The density of Ba2ZrTiO6 (P4/mmm) is to be brought to 5.997 g/cm³, within 0.010 g/cm³, by adjusting the biaxial strain in the (110) plane. Each run is a rigid-ion Morse calculation in LAMMPS. Only the settings -2, -1, 0, +1 and +2 % may be used for the runs.

Starting at 0 %, one obtains 6.149 g/cm³.
It is known that stretching a crystal usually lowers its density. With the current value too high, the appropriate next setting is therefore +1 %, giving 6.077 g/cm³.
The straight line through the two most recent results meets the target at about +2.1 %. The nearest possible setting is +2 %, and it gives 6.003 g/cm³.
This falls within the tolerance of the target, so the search ends.